Which of the crystals of space group P4mm that contain tungsten has the wanted Debye temperature

The search covers 10 crystals of space group P4mm that contain tungsten for a Debye temperature of 258.9 K, within 6.0 K. Each candidate is run separately with PET-OMat-S in UPET. From earlier calculations, the candidates have the following volumes per atom:

```
candidate	volume per atom (Å³)
Hf2WMoN4	10.9
Zr2TaWN2	14.7
FeNiPtW	13.7
Hf2TaWN2	14.2
Hf2CrWN2	12.6
TiTaW2	16.7
HfV2WN2	11.9
WMoSi2Ge2	14.5
TiCuRuW	14.4
Ti2TaWN2	12.5
```

The choice is guided by earlier results for crystals of space group P4mm that contain tungsten: a larger volume per atom has mostly come with a lower Debye temperature.

The search starts with Hf2WMoN4, which gives 459.6 K. To come down, the next choice is Zr2TaWN2, whose volume per atom of 14.7 Å³ is larger. It gives 308.9 K. This is too high. The next candidate should have a larger volume per atom. TiTaW2, at 16.7 Å³, gives 259.1 K. With 259.1 K, TiTaW2 meets the target of 258.9 K after three runs.